### Locating the strain along [0001] under uniaxial stress at which WMo2 (CdI2 type) reaches a set volume per atom

We want the strain along [0001] under uniaxial stress at which WMo2 (CdI2 type) has a volume per atom of 15.59 Å³, to within 0.01 Å³. The runs use PBEsol in the unnamed plane-wave code. The available settings are -2.4, -1.2, 0, +1.2 and +2.4 %. There are no runs at any other setting.

The first calculation, at 0 %, yields 15.46 Å³. Current value: too low. The physics says that stretching a crystal usually gives it more volume, so the next setting is +1.2 %, and it yields 15.52 Å³.

Draw a straight line through the last two points: it hits the target near +2.6 %. We take +2.4 %, the closest setting, and get 15.59 Å³. This lies within the tolerance of the target, and the search is done.